### Finding the right biaxial strain in the (001) plane for a chosen band gap in Ca2Ti2MnO8 (C2/m)

The question here is which biaxial strain in the (001) plane brings the band gap of Ca2Ti2MnO8 (C2/m) to 1.756 eV, within 0.005 eV. We answer it with PBEsol calculations in VASP. Runs are possible at -1, 0, +1 and +2 %, and at no other settings.

We start at +1 % and get 1.789 eV. That is too high, and a single run does not show which way to go, so the next run is at 0 %. It gives 1.822 eV. The last two runs, joined by a straight line, reach the target at roughly +2.0 %. So the next run is at +2 %, the nearest setting available, giving 1.759 eV. The run at +2 %, with 1.759 eV, meets the target, and the search ends after three runs.

The table below lists every run described above, in the order in which they were made.

```
strain (%)  band gap (eV)
1                   1.789
0                   1.822
2                   1.759
```